Calculations with SevenNet-l3i5 in SevenNet are used to determine the strain along [110] under uniaxial stress at which Al3Mo (I4/mmm) has a volume per atom of 15.293 Å³, to within 0.004 Å³. Calculations are available only at the following settings: -0.8, 0, +0.8 and +1.6 %.

Starting at 0 %, the result is 15.236 Å³. The current value is too low, and the physics offers a clear guide here: stretching a crystal usually gives it more volume. Following this, the search turns to +0.8 %, where the value is 15.264 Å³. A linear estimate from the last two results places the target near +1.63 %. We therefore run at +1.6 %, the closest available setting, and obtain 15.294 Å³. With the result now inside the tolerance, the search ends. It required three runs in all.